Searching films with (001) faces for a wanted electron affinity

Among 14 films with (001) faces, we want one whose electron affinity is 3.8 eV, within 0.2 eV. The electron affinity comes from r2SCAN+rVV10 calculations in the unnamed code, one crystal at a time.

We already know the band gap of every candidate from earlier calculations:

| candidate | crystal structure | film | band gap (eV) |
|---|---|---|---|
| BeO(001) | P4_2/mnm | 12.1 Å | 6.129 |
| MoPbO4(001) | I4_1/a | 6.2 Å | 3.410 |
| TiO2(001) | I4_1/amd | 16.7 Å | 1.761 |
| MgO(001) | rock salt | 12.6 Å | 4.239 |
| BaMoO4(001) | I4_1/a | 12.6 Å | 4.373 |
| ZrSiO4(001) | I4_1/a | 10.5 Å | 4.558 |
| SrGeF6(001) | Fm-3m | 12.6 Å | 6.828 |
| ZnMoO4(001) | P2/c | 7.3 Å | 2.644 |
| PbS(001) | rock salt | 18.1 Å | 1.390 |
| NaMgF3(001) | Pnma | 8.0 Å | 6.702 |
| ZnGeO3(001) | Pnma | 10.0 Å | 2.019 |
| TaInO4(001) | P2/c | 10.4 Å | 3.334 |
| NbNiO4(001) | P2/c | 9.9 Å | 0.574 |
| CdO(001) | P4_2/mnm | 7.2 Å | 0.831 |

Among films with (001) faces, the electron affinity is mostly smaller where the band gap is larger. This is known from earlier results. We choose candidates with it in mind.

The first candidate is BeO(001). The calculation gives 1.2 eV. This is too low. So we pick a crystal with a smaller band gap: ZnMoO4(001), with 2.644 eV. It gives 5.3 eV. The linear estimate for the band gap is about 3.919 eV. No crystal left matches it exactly. MgO(001) comes closest with 4.239 eV and gives 1.2 eV. A straight line through the last two results reaches the target at a band gap of about 3.228 eV. The nearest remaining candidate is TaInO4(001), with 3.334 eV. We get 3.7 eV. This is the crystal we were looking for.